The question here is which of 15 films with (11-20) faces has an electron affinity of 4.13 eV, to within 0.10 eV. I calculated the electron affinity of the candidates one after another with PBE, using CP2K. I took the crystal structures from earlier relaxations performed with PBEsol. Table 1 lists the band gap of each candidate, taken from earlier calculations.

```
candidate	crystal structure	film	band gap (eV)
ZrSiC2(11-20)	P6_3mc	6.7 Å	0.83
Ga2AsN(11-20)	R3m	5.4 Å	0.37
Ga3Sb2As(11-20)	P3m1	8.5 Å	0.69
Al2GaInSb4(11-20)	R3m	11.0 Å	0.53
Y4SeC2S(11-20)	–	7 Å, S at the surface	0.79
SnPbTeSe(11-20)	R3m	8.8 Å	0.76
SiGe5C2(11-20)	P3m1	7.2 Å	0.33
AlGaIn2O6(11-20)	R-3	7.9 Å	1.38
NaNbO3(11-20)	R3c	5.5 Å	3.35
SnPb4Se5(11-20)	R-3m	4.3 Å	1.35
Pb4SeS3(11-20)	R-3m	4.2 Å	1.68
In3AsPN(11-20)	P3m1	4.0 Å	1.60
Al2AsP(11-20)	P3m1	15.7 Å	1.58
Al2InAsP2(11-20)	P3m1	6.0 Å	0.44
CaAlInO4(11-20)	R3m	6.8 Å	2.13
```

Among films with (11-20) faces, a larger band gap has in earlier calculations mostly gone together with a smaller electron affinity, and I relied on this to choose the next candidate.

The search opened with Pb4SeS3(11-20), which yielded 3.12 eV. The result lies below the target, which calls for a smaller band gap. I took SnPbTeSe(11-20), at 0.76 eV, and its calculation gave 3.77 eV. That is too low. Moving to a smaller band gap, I calculated Al2InAsP2(11-20), whose band gap is 0.44 eV, and found 5.02 eV. A linear estimate from the last two results places the target near a band gap of 0.67 eV. The nearest remaining candidate is Ga3Sb2As(11-20), with 0.69 eV, which gave 3.91 eV. Drawing a straight line through the two most recent points, I expect the target at a band gap of roughly 0.64 eV. I therefore calculated Al2GaInSb4(11-20), whose band gap of 0.53 eV is the closest left, and obtained 4.15 eV. The crystal thus meets the criterion, and the search was complete after five runs.